Calculations with CHGNet 0.3.0 in the chgnet package were used to determine the biaxial strain in the (0001) plane for which Cu2Ir (CdI2 type) reaches a density of 13.64 g/cm³, within 0.04 g/cm³. The available runs are restricted to -4.5, -3, -1.5 and 0 %, and intermediate settings were not computed.

We started at 0 %, which gives 13.45 g/cm³. It is known that stretching a crystal usually lowers its density. As the value so far is too low, the search turned to −3 %, where the result was 13.87 g/cm³. A straight line through the last two runs reaches the target at about −1.4 %. The nearest available setting is −1.5 %, which gives 13.65 g/cm³. The target, 13.64 g/cm³, is thus reached within the tolerance after three runs, and the search ends.